In this example, the strain along [001] under uniaxial stress is sought at which the volume per atom of ScAl2InN4 (P2/m) reaches 10.109 Å³, within 0.009 Å³. The question is answered by calculations with PBEsol in VASP 6.6.1. It should be kept in mind that runs are possible at 0, +0.8, +1.6 and +2.4 % and at no other settings.

First, the calculation is run at 0 %, giving 10.083 Å³. So far the result is too low. It is known that stretching a crystal usually gives it more volume. Accordingly, +1.6 % is tried next, and 10.176 Å³ is obtained. The next setting is found with a straight line through the last two runs, which meets the target at about +0.45 %. At +0.8 %, the nearest setting available, a value of 10.129 Å³ is obtained. The target of 10.109 Å³ lies between the results for the neighbouring settings 0 % and +0.8 %, but neither result is within the tolerance. No setting meets the target. The closest is +0.8 %, with 10.129 Å³. A straight line between the two results reaches the target at about +0.45 %.